There are 11 crystals of three elements to choose from, and the target is a mean nearest-neighbour distance of 1.8636 Å, within 0.0200 Å. Each candidate gets its own PBEsol+U calculation in the unnamed code. Known values of mean atomic mass for all candidates are collected below.

| candidate | structure | mean atomic mass (u) |
|---|---|---|
| ZrSO | P4/nmm | 46.4 |
| CaCrO4 | I4_1/amd | 26.0 |
| MgZnO2 | R-3m | 30.4 |
| CdZnS2 | R3m | 60.5 |
| ZrSiO4 | Cmmm | 30.6 |
| TiWO5 | Amm2 | 44.5 |
| MgCuO2 | P-6m2 | 30.0 |
| AlCuTe2 | I-42d | 86.4 |
| HfTiO4 | I4_1/a | 48.4 |
| HfSiO4 | F-43m | 45.1 |
| CoPdO2 | R-3m | 49.3 |

Earlier results for crystals of three elements show that those with a higher mean atomic mass mostly have a larger mean nearest-neighbour distance as well, which helps guide the choice.

1. The search starts with CaCrO4, which gives 1.7640 Å.
2. Below the target, then. Next in line is ZrSiO4, chosen for its higher mean atomic mass of 30.6 u, and it gives 1.8516 Å.

This crystal fits, and the search ends here.